Using LDA in GPAW, we search for the biaxial strain in the (111) plane at which AlNi (CsCl type) has a strain normal to the plane of 1.0 %, to within 0.1 %. Calculations are available only at -1.6, -0.8, +0.8 and +1.6 %.

We begin at +1.6 %, which gives −0.8 %. It is known that a crystal that is stretched in a plane usually gets thinner across it. As the result was too low, the search moved to −0.8 % and obtained 0.5 %. A straight line through the last two runs reaches the target at about −1.72 %. The nearest available setting, −1.6 %, gives 1.0 %. The target of 1.0 % is thus met within the tolerance, and the search stops here.

The runs described above are listed below in the order in which they were made.

```
strain (%)	normal strain (%)
1.6	-0.8
-0.8	0.5
-1.6	1.0
```